Pressure and the lattice parameter c of Ti2SnPbO6 (P4/mmm)

At which pressure does the lattice parameter c of Ti2SnPbO6 (P4/mmm) reach 7.851 Å, within 0.004 Å? Calculations with r2SCAN in the unnamed code answer this question. Only the following settings are available for the runs: 0, 1.5, 3, 4.5 and 6 GPa.

The first run, at 1.5 GPa, gives 7.830 Å. It is known that pressure usually shortens the lattice parameters. As the current value is too low, the next setting is 0 GPa, and it gives 7.850 Å. With this, the search is complete after two runs.